Among 11 crystals of space group R3m, the workflow searches for one with a mean nearest-neighbour distance of 2.862 Å within 0.020 Å. The mean nearest-neighbour distance is obtained from PBEsol calculations in VASP 6.6.1, one candidate at a time.

The candidates are listed below together with their mean atomic mass, which does not need to be calculated.

| candidate | mean atomic mass (u) |
|---|---|
| BiAs7 | 91.68 |
| Ga5In2P7 | 56.79 |
| CrMoSiC | 47.01 |
| CuBiPI | 107.60 |
| Cu2Ag3PdSn2 | 99.32 |
| CsRbLiInCl6 | 55.28 |
| Ga3InP4 | 55.99 |
| AlRu8W3 | 115.59 |
| BaSrPI | 95.71 |
| Hg2Pb3SeS4 | 123.00 |
| ZnHgSeS | 94.25 |

Among crystals of space group R3m, a higher mean atomic mass has mostly gone with a larger mean nearest-neighbour distance in earlier results. This trend guides the choice of candidates. The first crystal to be calculated is Ga5In2P7, and the result is 2.374 Å. Because the value is too low, the search turns to Cu2Ag3PdSn2, which has a higher mean atomic mass (99.32 u). The calculation gives 2.749 Å. By a straight line through the two latest results, the target lies near a mean atomic mass of 112.14 u. So next is AlRu8W3, at 115.59 u: 2.614 Å. The result for AlRu8W3 moved away from the target, against the rule of thumb, so the mean atomic mass is not all that decides the outcome. The search continues. Since the value is too low, a candidate with a higher mean atomic mass is chosen next. This is Hg2Pb3SeS4, whose mean atomic mass is 123.00 u, and its result is 2.861 Å. This crystal is the one that was looked for, so the search ends here.